Search for the biaxial strain in the (100) plane that brings the in-plane stress of TiNb2Co8Mo (P-4m2) to 3.4 GPa, within 0.8 GPa. The values are calculated with PBE in VASP 6.6.1. The calculations can be done at -2, -1, +1 and +2 % and at no other setting.

The search begins at -2 %, with a result of -9.0 GPa. Because more stretching needs more tensile stress and the current value is too low, the next setting to try is +1 %. This yields 3.7 GPa. That meets the tolerance, and the search stops after two runs. By interpolation, the value would be exactly 3.4 GPa at about +0.93 %.